Finding the pressure that gives CaSe (rock salt) the right longitudinal speed of sound

To settle which pressure yields a longitudinal speed of sound of 5.386 km/s for CaSe (rock salt), within 0.020 km/s, a series of PBEsol calculations was run in Quantum ESPRESSO. Runs are available at 0, 1, 2 and 4 GPa and at no other settings.

To begin with, a run at 0 GPa gives 5.023 km/s. The search began at the edge of the range, where the result turned out too low. That narrowed the options to settings on one side only, and the following run, with 1 GPa, gives 5.125 km/s.

Fitting a straight line to the last two points puts the target near 3.6 GPa. At 4 GPa, the nearest setting available, the result is 5.395 km/s. With that, the target of 5.386 km/s is met within the tolerance, and three runs turned out to be enough.